Using MACE-MPA-0 in MACE, the longitudinal speed of sound of 12 crystals that contain cadmium is calculated one at a time until one comes to 5.42 km/s, within 0.10 km/s. Earlier calculations give the mean nearest-neighbour distance for every candidate, as follows:

```
candidate	mean nearest-neighbour distance (Å)
Mg6ZnCdS8 (P-1)	2.60
ZnCdHgSe3 (P3m1)	2.59
MgZnCd2Te3Se (P1)	2.64
CdHgS2 (P4/mmm)	2.77
CaCdHg6S8 (P-42m)	2.60
Mg2CdPb (Pmm2)	3.14
MgTi4CdO8 (F-43m)	2.04
MgZnCd2Se4 (I-4)	2.56
MgCdGe2O6 (R3)	1.95
MgZnCd2Hg2Te6 (C2)	2.80
MgCdSi2As2P2 (P-4)	2.39
Mg2ZnCdS4 (Pm)	2.43
```

Among crystals that contain cadmium, a larger mean nearest-neighbour distance has mostly gone with a lower longitudinal speed of sound in earlier results. That helped decide which candidate to try.

The first candidate was CdHgS2, with a longitudinal speed of sound of 3.72 km/s. Since the result is below the target, I moved to a smaller mean nearest-neighbour distance and took MgCdSi2As2P2 (2.39 Å), which gave 5.44 km/s. Since that is close enough to 5.42 km/s, this crystal is the one the search was meant to find, and the search ends after two runs.